## Locating a target band gap among crystals that contain gallium

The search covers 9 crystals that contain gallium, with a band gap of 1.240 eV, within 0.030 eV, as the aim. One candidate at a time is calculated with PBE+D3(BJ) in SIESTA.

The table below lists the formation energy of every candidate, taken from earlier calculations.

| candidate | structure | formation energy (eV/atom) |
|---|---|---|
| Zn6AlGa2BN8 | P1 | -0.2939 |
| Ga5As4P | R3m | -0.3303 |
| Al2Ga2InSb5 | Imm2 | -0.0827 |
| Ga7SbAs2P4 | Cm | -0.3136 |
| GaInSb2 | P3m1 | -0.0509 |
| Ga3InTe4 | P3m1 | -0.3009 |
| Al6Ga2SbP7 | Cm | -0.4451 |
| Al2Ga2As3P | Cm | -0.3982 |
| Ga2SeS | C2/m | -0.6732 |

Earlier results for crystals that contain gallium show that those with a higher formation energy mostly have a smaller band gap. The choice of candidate follows this rule. For Ga5As4P, the first candidate, the band gap comes out as 0.624 eV. This result is too low, so a crystal with a lower formation energy is taken next: Ga2SeS, with a formation energy of -0.6732 eV/atom. It gives 1.244 eV. The result meets the target of 1.240 eV within the tolerance, so this is the crystal sought.